Calculations with PBE, run in VASP, are used here to find the share of Si replaced by Ta that brings the lattice parameter a of SiC (zinc blende) to 4.7538 Å within 0.0200 Å. Here the choice is restricted: a run can be set up at 0, 25, 75 and 100 %, but nowhere else.

Starting at 25 %, the calculation gives 4.5222 Å.

This lies below the target. A second run at 100 % is needed to find the direction, and it gives 4.8332 Å.

A straight line through the last two runs reaches the target at about 81 %. The nearest available setting is 75 %, which gives 4.7404 Å.

With that, the target of 4.7538 Å is met within the tolerance after three runs.